This section determines the biaxial strain in the (100) plane that brings the minimum direct gap of SiO2 (Ima2) to 7.58 eV, to within 0.01 eV, using HSE06@PBE as implemented in GPAW. Structural relaxation was done separately, with LDA, before the properties were calculated. Calculations are available only at the settings -0.8, 0, +0.8 and +1.6 %.

The initial run is made at 0 % and gives 7.74 eV. A second point is needed, as the value is too high but one run cannot show which way to go. At +1.6 %, the result is 7.58 eV. The result falls within the tolerance, which ends the search after two runs.